Dependence of the minimum direct gap of GaInAsP (Pmm2) on strain along [001] under uniaxial stress

The question addressed is at which strain along [001] under uniaxial stress the minimum direct gap of GaInAsP (Pmm2) comes to 1.37 eV, within 0.01 eV. It is answered with TASK calculations in VASP. The geometries used here were obtained from an earlier relaxation with r2SCAN. No settings other than -3.6, -2.4, -1.2 and 0 % can be used for runs.

A first run is made at 0 % and gives 1.33 eV. -2.4 % was chosen next and gave 1.41 eV. It was selected because the first run, made at an extreme setting, gave a value that was too low, which leaves only the settings on one side. From a straight line through the two most recent results, the target is expected near -1.2 %. At -1.2 %, the closest available setting, 1.37 eV is obtained. This lies within the tolerance of the target, and the search is stopped here.